Which of 11 films that contain antimony has an electron affinity of 4.2 eV, within 0.1 eV? Candidates are calculated one at a time with SCAN in VASP. Before these calculations, all crystal structures had been relaxed with PBEsol.

Previous calculations give these band gaps for the candidates.

| candidate | crystal structure | film | band gap (eV) |
|---|---|---|---|
| NaSbTeSe(11-20) | R3m | 10.6 Å | 0.95 |
| Al2In3SbP4(010) | Cm | 8.2 Å | 1.50 |
| AlSb(110) | zinc blende | 8.7 Å | 0.85 |
| Al2SbAs(11-20) | R3m | 6.3 Å | 0.15 |
| Al2Ga3Sb4As(010) | Cm | 4.3 Å | 1.35 |
| Al3Sb2P(100) | Cmc2_1 | 12.5 Å | 1.44 |
| GaAlSb2(11-20) | R3m | 8.7 Å | 0.74 |
| Al6SbAs5(10-10) | P31m | 6.1 Å | 0.95 |
| InSb(110) | zinc blende | 13.9 Å | 0.58 |
| Al3SbAs2(11-20) | P3m1 | 10.3 Å | 0.73 |
| AlIn2Sb3(11-20) | P3m1 | 9.1 Å | 0.87 |

For films that contain antimony, past results show a larger band gap usually together with a smaller electron affinity. Candidates are picked accordingly.

The search starts with Al2SbAs(11-20), whose electron affinity comes out at 5.1 eV. With the value too high, NaSbTeSe(11-20) comes next for its larger band gap of 0.95 eV, and it gives 3.8 eV. The linear estimate from the last two results is a band gap of about 0.70 eV. Of the crystals left, Al3SbAs2(11-20), at 0.73 eV, is nearest, and it gives 4.5 eV. A linear estimate from the last two results places the target near a band gap of 0.82 eV. The closest remaining candidate is AlSb(110) (0.85 eV), which gives 4.2 eV. This is the crystal we were looking for, so the search stops here.